Here the question is which of 8 crystals of space group Pm that contain nitrogen gives a band gap of 2.0 eV. A deviation of 0.1 eV is allowed. The band gap is calculated candidate by candidate, using PBE+D3(BJ) in GPAW 26.7.0. The structures came from an earlier relaxation. That relaxation used PBE.

The table below shows the known mean atomic mass of each candidate.

```
candidate,mean atomic mass (u)
Si5GeN8,23
Al4Ga4P3N5,34
SiGePbN4,52
Si3Ge3N8,30
GaInAsN,68
Si2Ge3SnN8,36
In4As2PN,82
GaAlN2,31
```

Among crystals of space group Pm that contain nitrogen, a higher mean atomic mass mostly goes with a smaller band gap. Earlier results show this. We use it to pick the next candidate.

First comes Si5GeN8. Its result is 3.9 eV.

That is too high. So the next crystal should have a higher mean atomic mass. The choice is SiGePbN4, with a mean atomic mass of 52 u. It gives 0.5 eV.

A linear estimate points to a mean atomic mass of roughly 39 u. Of the remaining crystals, Si2Ge3SnN8 is closest, with 36 u. The calculation gives 2.0 eV.

The value lies within the tolerance. The crystal we wanted has been found.